Out of 11 nitrogen-doped crystals, I looked for one with a substitution energy of 5.4 eV, within 0.3 eV. Each candidate was calculated in turn using PBEsol in VASP 6.6.1.

The following table shows the distance to the site's neighbours of each candidate, which was obtained in earlier calculations.

```
candidate,crystal structure,defect,mean distance to neighbours (Å)
Ca3SiO5,R3m,"N-doped, cell of 27 atoms",1.7267
NbSiC2,P3m1,"N-doped, cell of 36 atoms",1.9594
Zr3TaAl2C2,P3m1,"N-doped, cell of 32 atoms",2.2458
GaInSbP,P3m1,"N-doped, cell of 32 atoms",2.2091
NiO,R-3m,"N-doped, cell of 28 atoms",1.9516
Na2Zn2O3,P4_32_12,"N-doped, cell of 28 atoms",1.8923
TaNbV2O10,P4,"N-doped, cell of 28 atoms",1.8733
ZrHfAl4C5,R3m,"N-doped, cell of 33 atoms",2.0469
SnO2,P4_2/mnm,"N-doped, −0.8% biaxial strain in the (001) plane, cell of 24 atoms",2.0982
MoSi3C4,P3m1,"N-doped, cell of 32 atoms",1.9327
ZrTa4C5,I4/m,"N-doped, cell of 30 atoms",2.2758
```

Earlier results for nitrogen-doped crystals show that those with a larger distance to the site's neighbours mostly have a lower substitution energy, and this was used to guide the choice of candidates. The calculation for N-doped Zr3TaAl2C2, the first candidate, gives -2.4 eV. As this is too low, a crystal with a smaller distance to the site's neighbours was needed, and N-doped TaNbV2O10, at 1.8733 Å, gives 5.3 eV. This lies close enough to the target of 5.4 eV, so the search ended with this crystal after two runs.